We search for the biaxial strain in the (0001) plane that brings the strain normal to the plane of KCaCO3F (P-6m2) to -0.461 % within 0.090 %, using r2SCAN in VASP. The setup permits calculations at -2, -1, +1 and +2 % and at no other settings.

At -2 %, the first run yields 0.979 %. The current result is too high, and a crystal that is stretched in a plane usually gets thinner across it. The search therefore tries -1 % next and obtains 0.476 %. A linear estimate from the last two results points to roughly +0.9 %, so the next run goes to +1 %, the closest available setting, and returns -0.452 %. This lies within the tolerance around the target of -0.461 %, so the search stops after three runs.